For WO3 (P4/ncc), the share of W replaced by Mo is sought that brings the lattice parameter c to 8.0935 Å, within 0.0100 Å, using r2SCAN+rVV10 calculations in the unnamed code. The accessible settings are limited to 0, 25, 50, 75 and 100 %.

The search starts at 100 %, which gives 8.1682 Å. The opening run, at an extreme setting, gave too high a value. That leaves settings on a single side. Next is 75 %, with a result of 8.0924 Å. This matches the target within the tolerance. The search ends here, after two runs. By interpolation, the setting for exactly 8.0935 Å is about 75.4 %.